Which of 17 crystals of space group P2/m has a band gap of 1.586 eV, within 0.080 eV? We calculate the band gap one candidate at a time with HSE06 in VASP. We took structures that had already been relaxed with r2SCAN.

Below, each candidate is listed with its mean atomic mass, which we already know.

| candidate | mean atomic mass (u) |
|---|---|
| YSc4AlN6 | 31.65 |
| PtSnS4 | 73.67 |
| Sc4S3O3 | 32.40 |
| ZrHfTi2N4 | 52.68 |
| TaVO5 | 44.56 |
| Y6ScBN8 | 43.83 |
| PtSnSe4 | 104.95 |
| Pb3TeSe2 | 151.19 |
| AlCuSO | 34.65 |
| PtSnTe4 | 137.36 |
| TaNbAs4 | 95.59 |
| LaYCu2O4 | 52.36 |
| Y3Sc2AlN6 | 38.97 |
| ZrHf3Se8 | 104.87 |
| PtSnO4 | 62.96 |
| CoCuPd2O4 | 49.91 |
| Lu4Sb2AsP | 131.16 |

For crystals of space group P2/m, earlier results suggest a simple guide: a higher mean atomic mass usually comes with a smaller band gap. The first candidate is Lu4Sb2AsP, with a band gap of 0.000 eV. The value falls short, so we look for a lower mean atomic mass. PtSnO4 has 62.96 u and gives 1.534 eV. This is close enough, so the search ends with this crystal after two runs.